The biaxial strain in the (110) plane at which Ba6SiGeO10 (I-42m) reaches a given in-plane stress

The runs below search for the biaxial strain in the (110) plane that gives Ba6SiGeO10 (I-42m) an in-plane stress of −0.595 GPa, allowing 0.100 GPa either way. They were done with rigid-ion Morse in LAMMPS. The settings covered by the runs are -1, -0.5, +0.5 and +1 %. No other settings can be checked with this data.

The first setting tried is +1 %, and the result is 1.175 GPa. The current value is too high, and more stretching needs more tensile stress. The search therefore moves to +0.5 %, which gives 0.605 GPa.

Following a straight line through the two most recent runs, the target would be met at roughly −0.55 %. At −0.5 %, the nearest setting, the result is −0.631 GPa. The result is within the tolerance, so the search stops here.